**Matching a target transverse speed of sound within crystals of three elements**

Which of 10 crystals of three elements reaches a transverse speed of sound of 2.28 km/s? A deviation of up to 0.10 km/s is accepted. The candidates are calculated one after the other, using PBEsol in VASP.

For each candidate, the mean nearest-neighbour distance was calculated earlier. The table below collects these values.

\begin{tabular}{lrr}
\hline
candidate & structure & mean nearest-neighbour distance (Å) \\
\hline
SrAl2H2 & P-3m1 & 1.91 \\
Sc3AlN4 & I4/mmm & 2.15 \\
TaVW2 & P4/mmm & 2.72 \\
ZrTaN2 & P-6m2 & 2.21 \\
Cs2Ge2O3 & R-3m & 2.25 \\
CuBSe2 & I-42d & 2.15 \\
YPt3B & R-3m & 2.30 \\
Sn4TeSe3 & Cmmm & 2.98 \\
CdPb3Te4 & R-3m & 3.14 \\
VWSi4 & Cmmm & 2.57 \\
\hline
\end{tabular}

Earlier results cover crystals of three elements. Within this group, the transverse speed of sound is mostly lower when the mean nearest-neighbour distance is larger. This trend guides the next choice.

1. First, Sn4TeSe3 is tried. Its transverse speed of sound is 2.16 km/s.
2. The last result is too low. A crystal with a smaller mean nearest-neighbour distance is next. This is TaVW2, with a mean nearest-neighbour distance of 2.72 Å. It gives 2.27 km/s.

This crystal is the one sought. The search ends after two runs.